Adjusting biaxial strain in the (100) plane to reach a target volume per atom in Sr2TiO4 (I4/mmm)

Target for this search: a volume per atom of 13.953 Å³ for Sr2TiO4 (I4/mmm), within 0.020 Å³, set by choosing the biaxial strain in the (100) plane. The runs are done with rigid-ion Morse in LAMMPS 22 Jul 2025. The available settings are -1.5, -0.75, 0, +0.75 and +1.5 %, and runs at settings in between are not possible.

The search begins at 0 %, which gives 13.840 Å³. At present the value is too low. Physics tells us that stretching a crystal usually gives it more volume, so +0.75 % comes next. Its result is 13.960 Å³. At +0.75 %, the result of 13.960 Å³ lies within the tolerance, so the search ends after two runs. Exactly 13.953 Å³ would correspond to about +0.706 %, interpolated between the runs.